The question is which of 10 crystals that contain titanium has a formation energy of −0.484 eV/atom, within 0.030 eV/atom. We calculate the formation energy one candidate at a time with rVV10 in VASP. The mean nearest-neighbour distance for each candidate is already known from earlier calculations:

| candidate | structure | mean nearest-neighbour distance (Å) |
|---|---|---|
| HfTiO6 | Pm | 1.8108 |
| Ti2CrSe2S4 | P3m1 | 2.4490 |
| TiSnTe4 | P3m1 | 2.9174 |
| Ti3VSe2S6 | P3m1 | 2.4649 |
| TiNb2SnSe4S4 | C2/m | 2.5690 |
| HfTiS6 | Pm | 2.3157 |
| HfTiSe6 | Pm | 2.5953 |
| TiAlI6 | R3 | 2.8132 |
| Ti2VSe2S4 | P3m1 | 2.4538 |
| TiPtSe4 | P2/m | 2.5878 |

Among crystals that contain titanium, those with a larger mean nearest-neighbour distance mostly have a higher formation energy as well, judging by earlier results. That shapes which candidate we try. For the first candidate, HfTiO6, the formation energy is −2.447 eV/atom. We fell short, so the next pick has a larger mean nearest-neighbour distance. That is TiSnTe4, with 2.9174 Å, giving −0.310 eV/atom. Linear estimate from the last two results: a mean nearest-neighbour distance of about 2.8273 Å. Among the candidates left, TiAlI6 is closest (2.8132 Å) and gives −1.047 eV/atom. Summary of where the search ended: after three runs, the results and the guiding rule point to a mean nearest-neighbour distance between 2.8132 Å and 2.9174 Å. None of the candidates we have not yet tried sits in that window. For reference, the nearest value we found was −0.310 eV/atom, for TiSnTe4.